The task is to find, among 10 crystals of four elements, one whose mean nearest-neighbour distance equals 1.7815 Å within 0.0200 Å. Calculations with PBEsol in VASP 6.6.1 are done one candidate at a time. For every candidate, the mean atomic mass is already known. The table lists it.

<table>
<tr><th>candidate</th><th>structure</th><th>mean atomic mass (u)</th></tr>
<tr><td>Al2In2As3P</td><td>Cm</td><td>67.4</td></tr>
<tr><td>Al6Sb3AsP2</td><td>Pmm2</td><td>55.3</td></tr>
<tr><td>Mg3Zn3Se2S4</td><td>Cm</td><td>46.3</td></tr>
<tr><td>Cs2KSbI6</td><td>Fm-3m</td><td>118.8</td></tr>
<tr><td>ScIn3B2N6</td><td>Cm</td><td>41.3</td></tr>
<tr><td>Cu2IrReN6</td><td>R-3</td><td>59.0</td></tr>
<tr><td>Ga2BSb2As</td><td>Imm2</td><td>78.1</td></tr>
<tr><td>Al3CoPtIr</td><td>P4mm</td><td>87.9</td></tr>
<tr><td>AlGa3As3P</td><td>Cm</td><td>61.5</td></tr>
<tr><td>Sr2NiMoO6</td><td>I4/m</td><td>42.6</td></tr>
</table>

We draw on earlier results for crystals of four elements. In these, a higher mean atomic mass usually comes with a larger mean nearest-neighbour distance. The search is guided accordingly. The starting candidate is Al6Sb3AsP2. The value obtained is 2.4812 Å. The value is too high. A lower mean atomic mass is called for, so ScIn3B2N6 comes next (41.3 u). The result is 1.7712 Å. With this result the target is met. The search ends here.